The question here is at which share of Si replaced by Mg the lattice parameter a of Si7Ge (Cm) reaches 13.42 Å, within 0.09 Å, and calculations with PET-OMat-S in UPET 0.3.1 are used to answer it. The search is confined to the settings 0, 3.57, 7.14 and 14.29 %, since these are the only ones at which a run can be made.

The first run, at 0 %, gives 12.89 Å.
Since the first run used a boundary setting and fell short of the target, there was no choice about the direction in which to proceed. The following run, with 3.57 %, gave 12.97 Å.
The change was in the right direction but fell short, and a run at 7.14 %, further along, gives 13.19 Å.
Taking the last two results as lying on a straight line gives an estimate of about 10.9 % for the target. The closest setting available is 14.29 %, where the calculation gives 13.62 Å.
With 7.14 % and 14.29 % adjacent among the available settings and their results lying on opposite sides of 13.42 Å, no setting remains that could satisfy the tolerance. The nearest result, 13.62 Å, comes from 14.29 %. A linear estimate between the two suggests that the target would be met at about 11.0 %.